Finding the pressure that gives Hf3SnO8 (P-4m2) a chosen volume per atom

The aim is to find the pressure at which Hf3SnO8 (P-4m2) has a volume per atom of 10.78 Å³, within 0.02 Å³. Each run is an r2SCAN calculation in VASP. Only 0, 2, 4 and 6 GPa are possible as settings for the runs.

At 0 GPa, the first value is 11.10 Å³.

So far the result is too high. It is known that pressure lowers the volume per atom. This points to 4 GPa as the next setting, which gives 10.88 Å³.

A straight line through the last two runs reaches the target at about 5.8 GPa. The nearest available setting is 6 GPa, which gives 10.77 Å³.

This is within the tolerance, and the search ends after three runs.